In this exercise, we look for the pressure at which Al2Co (Cmmm) has a density of 5.43 g/cm³, to within 0.02 g/cm³. The calculations use r2SCAN in VASP 6.6.1. Keep in mind that runs exist for 0, 5, 10 and 15 GPa only.

At 0 GPa, the first calculation gives 5.01 g/cm³. The current value is too low. We know that pressure raises the density. That points to 10 GPa as the next setting, and it gives 5.31 g/cm³.

The linear estimate from the last two runs is about 14.0 GPa. Of the available settings, 15 GPa is nearest. It gives 5.44 g/cm³. The result is within the tolerance, and the search is finished after three runs.